The search covers 14 crystals that contain lutetium, with a target shear modulus of 42.26 GPa and a tolerance of 3.00 GPa. The shear modulus of one candidate at a time is calculated with MACE-MPA-0 in MACE.

Previously calculated values of formation energy are as follows.

```
candidate      structure  formation energy (eV/atom)
LuZrHf2            P-6m2                       0.055
La6LuSc             Pmm2                       0.047
LuSc2AlO6             R3                      -3.538
La2LuInO6             R3                      -3.132
LuNbO4              P2_1                      -3.240
Lu4ScAl2GaO12         R3                      -3.327
LuMnHg2           P4/mmm                      -0.092
LaLu2YO6          Pmn2_1                      -3.726
LuB3O6                C2                      -2.931
LuAl3O6               R3                      -3.263
LuScAl2O6         P2_1/c                      -3.264
LuScO3                R3                      -3.750
LuSc3O6               R3                      -3.708
LuScAl2O6           P3m1                      -3.275
```

Among crystals that contain lutetium, those with a higher formation energy have mostly had a lower shear modulus in earlier results, and the search uses this as a guide.

The first candidate is LuAl3O6, with a calculated shear modulus of 101.18 GPa. With the result too high, the search turns to a higher formation energy. LuMnHg2, with -0.092 eV/atom, gives 27.01 GPa. Since the value falls short of the target, a crystal with a lower formation energy is chosen next. This is LuB3O6, at -2.931 eV/atom, which gives 23.60 GPa. Against the rule of thumb, LuB3O6 moved the result away from the target. The formation energy is therefore not the only factor, and the search goes on. With the result too low, the search turns to a lower formation energy. LuNbO4, with -3.240 eV/atom, gives 79.91 GPa. A straight line through the last two results puts the target at a formation energy of about -3.033 eV/atom. Of the remaining candidates, La2LuInO6 comes nearest (-3.132 eV/atom) and gives 43.67 GPa. This crystal therefore meets the criterion, and the search stops after five runs.